## MoTeSe (P6_3mc): biaxial strain in the (0001) plane required for a specified minimum direct gap

For MoTeSe (P6_3mc), the biaxial strain in the (0001) plane is varied until the minimum direct gap reaches 1.146 eV within 0.009 eV. All runs use PBE+D2 in ABINIT. Runs are available only at the following settings: -1, -0.5, 0, +0.5 and +1 %.

The first run, at 0 %, gives 1.230 eV. The value is above the target, and the direction is not yet known. A second run is made at +0.5 %, giving 1.186 eV. From the last two runs, a linear estimate places the target at about +0.95 %. At +1 %, the nearest setting available, the result is 1.144 eV. The target of 1.146 eV is met within the tolerance after three runs.